We search for the pressure that brings the density of TiGeO4 (P-4m2) to 5.30 g/cm³, with a tolerance of 0.02 g/cm³. Each run uses PBE in VASP. Only the settings 0, 2, 4 and 8 GPa are available for runs.

At 0 GPa, the first calculation yields 4.97 g/cm³.
The value so far is too low. Since pressure raises the density, the next run uses 4 GPa. It gives 5.15 g/cm³.
A straight line through the last two points hits the target at about 7.3 GPa. At 8 GPa, the closest available, we obtain 5.30 g/cm³.
The result lies within the tolerance, and the target of 5.30 g/cm³ is met after three runs.